**AlB5P6 (P-62m): setting the lattice parameter c by varying the pressure**

For AlB5P6 (P-62m), the pressure is sought at which the lattice parameter c comes to 6.486 Å (within 0.040 Å). Calculations with PBE+D3(BJ) in GPAW were used for this. Runs can only be performed at the following settings: 0, 2, 4 and 6 GPa.

Starting at 0 GPa, the result is 6.814 Å. The value so far is too high. Since pressure usually shortens the lattice parameters, the next run uses 4 GPa, which gives 6.265 Å. From a straight line through the two most recent results, the target should be met near 2.4 GPa. The run was made at 2 GPa, the nearest possible setting, giving 6.495 Å. The result is close enough to the target of 6.486 Å, and three runs were needed in total.